Searching among crystals of three elements for a target minimum direct gap

In this section I try to find which of 15 crystals of three elements has a minimum direct gap of 1.00 eV to within 0.20 eV, calculating the minimum direct gap of one candidate after another with r2SCAN in the unnamed plane-wave code.

From earlier calculations, the formation energy is available for every candidate, as shown in the following table.

```
candidate     structure  formation energy (eV/atom)
HfSnO4               Cm                     -2.7156
HfSi4C5            P3m1                     -0.2317
RuTeSe           Pmn2_1                     -0.4374
SrMgO2           P4/mmm                     -2.5808
VAgO3             Fd-3m                     -1.6919
HfSnO4             Pmma                     -2.5805
RbCuSe     half-Heusler                     -0.1106
AlIn4Sb5            R3m                     -0.2351
CdSn5Se6           C2/m                     -0.4433
SrHfO3             Pnma                     -3.6536
CsMgBi           P4/nmm                     -0.6324
Sn5PbTe6           C2/m                     -0.3013
LiAsF6              R-3                     -2.4880
Ag2SiTe3         Cmc2_1                     -0.1008
ScInN2           Pmn2_1                     -0.9714
```

The choice of candidates was guided by earlier results for crystals of three elements, which show that those with a higher formation energy mostly have a smaller minimum direct gap.

The first candidate is VAgO3, whose minimum direct gap comes out as 1.30 eV. As this is too high, a crystal with a higher formation energy was needed, so ScInN2 (formation energy of -0.9714 eV/atom) came next and gave 1.93 eV. This does not fit the rule of thumb, since the result for ScInN2 is further from the target, which means that more than the formation energy is involved, and the search continues. Because the last result is too high, RuTeSe was taken next, as its formation energy of -0.4374 eV/atom is higher, and the calculation gives 1.39 eV. Since the result is too high, I chose a crystal with a higher formation energy next, namely HfSi4C5 (-0.2317 eV/atom), and it gives 1.36 eV. This is too high, so the next candidate should have a higher formation energy: Ag2SiTe3, with a formation energy of -0.1008 eV/atom, which gives 0.91 eV. That is within the tolerance, which identifies this crystal as the one being searched for.